## Biaxial strain in the (0001) plane as a route to a target volume per atom in SiSn (P6_3mc)

Calculations with HSE06 in the unnamed plane-wave code serve to find the biaxial strain in the (0001) plane that brings the volume per atom of SiSn (P6_3mc) to 26.859 Å³, to within 0.030 Å³. Calculations are available only at -1.5, -1, -0.5 and 0 %, so the answer must be chosen from these settings.

The search begins at −1 % with a value of 26.658 Å³. Because stretching a crystal usually gives it more volume, a value that is too low calls for a move to 0 %. That setting gives 27.088 Å³. From a linear estimate based on the last two runs, the target should lie near −0.53 %. The run at −0.5 %, the nearest available setting, gives 26.872 Å³. The target of 26.859 Å³ is thereby reached within the tolerance, after three runs in total.